Target: maximum atomic spin moment of 4.138 μB, within 0.005 μB, among 8 crystals of space group Cm that contain tellurium. Method PBE, program VASP 6.6.1, one candidate per run.

The table below lists the mean nearest-neighbour distance for each candidate, as obtained in earlier calculations.

| candidate | mean nearest-neighbour distance (Å) |
|---|---|
| MnCd5Te4Se2 | 2.6961 |
| MnZn5Te4Se2 | 2.5618 |
| Mg5MnTe4Se2 | 2.6492 |
| Cd2FeAgTe4 | 2.7019 |
| MnZnTe2 | 2.6835 |
| MnGeSb2TeSe4 | 2.6488 |
| Mn2TeS | 2.5177 |
| MnHg5Te4Se2 | 2.7092 |

For crystals of space group Cm that contain tellurium, a larger mean nearest-neighbour distance has mostly been found together with a smaller maximum atomic spin moment in earlier results. The next candidate was selected on this basis.

The search begins with MnZn5Te4Se2, which gives 4.221 μB. Above target, hence a candidate with a larger mean nearest-neighbour distance: Mg5MnTe4Se2 (mean nearest-neighbour distance 2.6492 Å) gives 4.263 μB. Departure from the rule of thumb at Mg5MnTe4Se2: the result moved away from the target. More than the mean nearest-neighbour distance is involved. The search is continued. Since the result is too high, MnZnTe2 follows, its mean nearest-neighbour distance being larger at 2.6835 Å. It gives 4.141 μB. The crystal sought is therefore this one. No further candidates were examined.